# Finding the biaxial strain in the (100) plane that gives BaCl2 (Pnma) a chosen density

The target is a density of 4.08 g/cm³ for BaCl2 (Pnma), with a tolerance of 0.01 g/cm³. Runs with PBEsol in Quantum ESPRESSO 7.5 are made at different values of the biaxial strain in the (100) plane until it is met. Calculations are available only at -0.75, 0, +0.75 and +1.5 %.

The first setting tried is 0 %. It gives 4.05 g/cm³. Because stretching a crystal usually lowers its density, the search can respond to a value that is too low in a definite way. It continues with −0.75 %. That run gives 4.08 g/cm³. This result is within the tolerance. No further run is needed.